### Target ionisation energy across sheets that contain antimony

One at a time, 11 sheets that contain antimony are calculated with LDA in VASP until one reaches an ionisation energy of 6.42 eV, within 0.05 eV. Structures come from a prior relaxation with PBE+D3(BJ).

Earlier calculations give the band gap of each candidate:

```
candidate          form  band gap (eV)
Sb2Se3         3 layers           0.66
BiSbTe2Se      2 layers           0.37
BiSbN2F2   single layer           1.70
BiSbS2I2       2 layers           1.51
BiSbTe3        2 layers           0.40
GaSbTeSe2      2 layers           0.00
Sb2S3          3 layers           1.08
ScSbTe3        3 layers           0.22
BiSb3Te6       2 layers           0.36
BiSbSe3    single layer           0.74
BiSbS3         3 layers           0.49
```

Earlier results for sheets that contain antimony show that a larger band gap mostly goes with a higher ionisation energy. This guides the choice.

The search starts with BiSbTe2Se, which gives 5.17 eV.

A larger band gap should raise the result, so BiSbS2I2 (1.51 eV) follows and gives 6.39 eV.

With this result, the crystal sought is found after two runs.